### Adjustment of thickness of a film with (010) faces to a target electron affinity in LiInSe2 (Pna2_1)

For LiInSe2 (Pna2_1), the thickness of a film with (010) faces is sought at which the electron affinity equals 3.66 eV within a tolerance of 0.02 eV. The calculations use PBE0@PBE in GPAW 26.7.0. Structural relaxation preceded the calculations and was carried out with PBE. At settings other than 4.3, 8.6, 12.8 and 17.1 Å, no runs could be done.

At 4.3 Å, the first calculation yields 3.38 eV. Since the search began at an end of the range and the result there is too low, only one side of the range is left to examine. The calculation at 12.8 Å gives 3.74 eV. Between 4.3 Å and 12.8 Å the result passes the target. A run at the intermediate setting 8.6 Å gives 3.65 eV. The result therefore agrees with the target of 3.66 eV within the tolerance, and no further run is needed.